Finding a target density of states near the Fermi level among crystals of space group P-6m2 that contain scandium

I look among 15 crystals of space group P-6m2 that contain scandium for one with a density of states near the Fermi level of 2.02 states/eV per atom, within 0.07 states/eV per atom. Each candidate is calculated separately with PBE in VASP 6.6.1. Earlier calculations give the volume per atom for each candidate, as listed here.

| candidate | volume per atom (Å³) |
|---|---|
| ScV2IN2 | 14.184 |
| Sc2TlBi3 | 31.146 |
| Ba6NaSc | 53.050 |
| Sc2TiAgN4 | 13.204 |
| ScAl2P3 | 17.137 |
| Sc4GaIn | 21.978 |
| ScHfN2F | 13.384 |
| ScV2BrN2 | 13.190 |
| Sc2CuSnN4 | 13.621 |
| Sc2AlP3 | 18.372 |
| Sc2TaAsN4 | 11.362 |
| Sc2InBi3 | 29.740 |
| ScAl2Sb3 | 24.552 |
| Ba6LiSc | 51.144 |
| Sc2CuGeN4 | 12.535 |

To pick candidates, I rely on what earlier results show for crystals of space group P-6m2 that contain scandium: those with a larger volume per atom mostly have a higher density of states near the Fermi level.

For Sc2TiAgN4, the first candidate, I get a density of states near the Fermi level of 0.19 states/eV per atom.

Too low. The next candidate should have a larger volume per atom, so I pick Ba6NaSc (53.050 Å³), which gives 1.97 states/eV per atom.

That fits 2.02 states/eV per atom within the tolerance, and the search ends after two runs.